## Selecting from crystals of space group P4/mmm by volume per atom

The candidates are 12 crystals of space group P4/mmm. The goal is a volume per atom of 10.970 Å³, within 0.500 Å³. Each candidate is calculated separately with LDA in GPAW.

The mean atomic mass of every candidate is already known and is listed below.

| candidate | mean atomic mass (u) |
|---|---|
| Sn2Pb2TeSe2S | 121.2 |
| HfGeN2 | 69.8 |
| AlMo | 61.5 |
| Al2CoRu | 53.5 |
| CdPt | 153.7 |
| Y6AlPbC2 | 79.2 |
| WMoSi4 | 65.4 |
| ZrTiCN | 41.3 |
| NbMo2 | 94.9 |
| ScAl2Ni | 39.4 |
| RuSi2 | 52.4 |
| CoNiC2 | 35.4 |

In earlier results for crystals of space group P4/mmm, the mean atomic mass and the volume per atom mostly rise together. Candidates with a higher mean atomic mass are therefore expected to have a larger volume per atom. This guides the choice.

1. Sn2Pb2TeSe2S is calculated first. It gives 27.083 Å³.
2. This result is too high. The next candidate therefore has a lower mean atomic mass. It is CoNiC2, with a mean atomic mass of 35.4 u. Its result is 7.460 Å³.
3. From the two latest results, a linear estimate puts the target at a mean atomic mass of 50.7 u. The next candidate is RuSi2, whose mean atomic mass is 52.4 u. The calculation gives 13.980 Å³.
4. The linear estimate through the last two points is a mean atomic mass of about 44.6 u. No remaining candidate matches it exactly. ZrTiCN is nearest, at 41.3 u, and gives 10.731 Å³.

Its result matches the target of 10.970 Å³ within the tolerance. This crystal is the one sought.